Here we search 11 crystals that contain strontium for one whose mean nearest-neighbour distance comes to 2.1295 Å within 0.0090 Å. Calculations with MACE-MPA-0+D3(BJ) in MACE are run for one candidate at a time.

We do not need to calculate the mean atomic mass, because it is already known for all candidates, and the table lists it.

| candidate | structure | mean atomic mass (u) |
|---|---|---|
| BaSr2Ti3O9 | P4/mmm | 40.01 |
| Ba3SrNb2O9 | P-3m1 | 55.29 |
| BaSrHf2O6 | R3m | 67.79 |
| SrCaLi8B4O12 | P2/m | 16.09 |
| Sr3Ti2O7 | I4/mmm | 39.22 |
| SrLi2Nb2O7 | Cmcm | 33.28 |
| Ba2SrTi3O9 | P-3m1 | 43.32 |
| SrHfO3 | R-3c | 62.82 |
| Sr3HfTi2O9 | P4/mmm | 45.41 |
| BaSrZrTiO6 | Pmm2 | 46.00 |
| Ba2SrHf3O9 | Cmmm | 69.45 |

Earlier results for crystals that contain strontium show that those with a higher mean atomic mass mostly have a larger mean nearest-neighbour distance. We used this to guide our choice of candidates.

The first candidate is BaSrHf2O6, and its mean nearest-neighbour distance comes out as 2.2476 Å. This is too high, so we next take a crystal with a lower mean atomic mass: Ba3SrNb2O9, whose mean atomic mass is 55.29 u. It gives 2.1919 Å. From a linear estimate based on the last two results, a mean atomic mass of about 41.29 u should reach the target. The best match left is BaSr2Ti3O9, at 40.01 u, which gives 2.1258 Å. This crystal fulfils the target of 2.1295 Å. It is the one we were looking for, found after three runs.